The task is to pick out, among 9 crystals that contain nitrogen, one with an effective hole mass of 0.382 mₑ, within 0.010 mₑ. Each candidate is calculated in turn with r2SCAN in the unnamed code. Previous calculations supply the starting point here, namely the band gap of each candidate:

| candidate | structure | band gap (eV) |
|---|---|---|
| Al4Ga2As3P2N | Cm | 0.36 |
| CuSeCN | R3m | 2.16 |
| GaInBN3 | P3m1 | 1.23 |
| Th2TeN2 | I4/mmm | 2.04 |
| ScAl6InN8 | Cm | 3.02 |
| Ba2ZnAsN | P2_1/m | 0.92 |
| HfCdN2 | I4_1/amd | 1.00 |
| La3Ti2N3O4 | I-4m2 | 1.39 |
| Sc3AlGa2N6 | Cm | 2.62 |

In earlier calculations on crystals that contain nitrogen, a larger band gap has mostly been accompanied by a larger effective hole mass, which gives the search a sensible direction.

1. The calculation begins with CuSeCN and returns 0.531 mₑ.
2. Being too high, the result points towards a smaller band gap, so Th2TeN2 is tried next. Its band gap is 2.04 eV, and it yields 0.380 mₑ.

That falls inside the tolerance, so this is the crystal the search set out to find.